## A target effective electron mass among crystals that contain aluminium

Which of 9 crystals that contain aluminium has an effective electron mass of 0.08 mₑ, within 0.01 mₑ? We calculate the effective electron mass for one candidate at a time, with LDA in GPAW. PBE provides the relaxed structures. The calculations here start from them.

We already know the band gap of every candidate from earlier calculations. Here they are.

```
candidate     structure  band gap (eV)
Al2GaAs2P         I-4m2            1.2
GaAlN2             P3m1            2.8
Al2GaIn2P5           Cm            1.3
Al4Ga2SbAs4P       C222            0.9
MgAlInS4           Imma            1.5
AlGaIn2O6            Pm            1.4
AlGaO3              R3c            3.6
LuAl2BiO6            R3            2.9
Li2AlGaO4          C2/m            4.5
```

Earlier data on crystals that contain aluminium show a trend. Those with a larger band gap mostly also have a larger effective electron mass. We let this trend guide the search.

GaAlN2 goes first. It gives 0.23 mₑ.

We need a lower value, so we move to a smaller band gap. MgAlInS4 has 1.5 eV and gives 0.36 mₑ.

The rule of thumb fails for MgAlInS4. Its value moves the wrong way. The band gap explains only part of the trend. The search continues. We need a lower value, so we move to a smaller band gap. Al2GaAs2P has 1.2 eV and gives 0.10 mₑ.

The result lies above the target. The next candidate needs a smaller band gap. We take Al4Ga2SbAs4P (0.9 eV) and get 0.08 mₑ.

This is within the tolerance of the target, and the search stops after four runs.